The task is to find, among 13 crystals that contain magnesium, a crystal with an effective electron mass of 0.33 mₑ give or take 0.01 mₑ. We work through the candidates one by one, using LAK in VASP. The structures used here come from an earlier relaxation with PBEsol. For each candidate, the band gap is already known from earlier calculations. The values are collected in the following table.

\begin{tabular}{lr}
\hline
candidate & band gap (eV) \\
\hline
Mg3TeSeS (Imm2) & 2.85 \\
MgHg2S3 (Pmn2\_1) & 0.89 \\
MgZn2Te3 (Imm2) & 2.44 \\
SrMgHfTiO6 (Pmmm) & 2.90 \\
MgV2O6 (C2/m) & 2.96 \\
MgCd5SeS5 (P3m1) & 1.88 \\
Mg2HfTiO6 (P4/mmm) & 1.93 \\
Mg4SiGeSn2N8 (P1) & 3.01 \\
MgScGaO4 (R3m) & 4.15 \\
MgGeO3 (Pnma) & 4.06 \\
Mg2ZnCdO4 (P4/mmm) & 1.14 \\
Mg2SiSnO6 (R3) & 4.64 \\
MgZn3TeS3 (P3m1) & 1.13 \\
\hline
\end{tabular}

When choosing among crystals that contain magnesium, it helps that a larger band gap has mostly gone with a larger effective electron mass in earlier results for such crystals. We let this guide the search. The first candidate is Mg2ZnCdO4, and its effective electron mass comes out at 0.25 mₑ. Too low. The next candidate should have a larger band gap, so we pick MgCd5SeS5, with 1.88 eV, and get 0.20 mₑ. With MgCd5SeS5 we ended up further from the target, contrary to the rule of thumb. Clearly band gap does not decide everything, and we continue. We are too low, which points to a crystal with a larger band gap. With 1.93 eV, Mg2HfTiO6 fits, and it gives 0.33 mₑ. With that, this crystal meets the target of 0.33 mₑ, and no further candidates need checking.